A target ionisation energy among films with (001) faces

We're looking through 13 films with (001) faces for an ionisation energy of 7.0 eV, with a tolerance of 0.2 eV. The ionisation energy of each candidate is calculated with HSE06 in VASP 6.6.1 as we go. For the structures, we used ones already relaxed with PBEsol, a separate method from the one used here.

We can write down the band gap for each candidate, since earlier calculations already give it:

\begin{tabular}{lrrr}
\hline
candidate & crystal structure & film & band gap (eV) \\
\hline
CsRbCl2(001) & – & 14 Å, Rb at the surface & 5.88 \\
Al2O3(001) & C2/m & 10.9 Å & 4.42 \\
CdSb(001) & Pbca & 17.1 Å & 1.00 \\
Sb2O3(001) & Pccn & 10.8 Å & 2.89 \\
PbTe(001) & – & 10 Å, Pb at the surface & 1.22 \\
SiGe2H(001) & – & 10 Å, H-capped, H at the surface & 1.65 \\
NaAsF6(001) & – & 8 Å, F at the surface & 7.72 \\
Ge2SnO6(001) & C2/c & 5.3 Å & 2.67 \\
HfTiO4(001) & P2/c & 10.1 Å & 3.71 \\
MgZnO2(001) & – & 11 Å, Zn at the surface & 2.98 \\
SrCa2O3(001) & – & 14 Å, Sr at the surface & 2.82 \\
PtP2(001) & Pa-3 & 5.7 Å & 1.03 \\
SiGeO4(001) & P-42\_1m & 5.6 Å & 4.73 \\
\hline
\end{tabular}

Earlier results for films with (001) faces show that those with a larger band gap mostly have a higher ionisation energy, so we use that to choose.

We start with NaAsF6(001), whose ionisation energy comes out as 11.7 eV. The value is too high. A crystal with a smaller band gap is taken next, HfTiO4(001) (3.71 eV), and gives 7.0 eV. So this is the crystal we were looking for.